The in-plane stress of Fe3Co4Pd (Pm) is to be brought to 1.254 GPa, within 0.200 GPa, by adjusting the biaxial strain in the (001) plane. Each run is a PET-OMat-S calculation in UPET. Runs can be performed only at -1.5, -0.75, +0.75 and +1.5 %.

The first calculation, at -1.5 %, yields -1.712 GPa.

It is known that more stretching needs more tensile stress. With the current value too low, the appropriate next setting is therefore -0.75 %, giving -0.863 GPa.

The change was in the right direction but too small, and +1.5 %, further along, is tried next, giving 1.784 GPa.

A linear estimate from the last two results places the target near +1.05 %. The closest setting that can be used is +0.75 %, which yields 0.903 GPa.

No available setting meets the target. Settings +0.75 % and +1.5 % are adjacent and bracket 1.254 GPa, yet both miss it by more than the tolerance. The nearer result, 0.903 GPa, comes from +0.75 %, and a straight line between the two results crosses the target at roughly +1.05 %.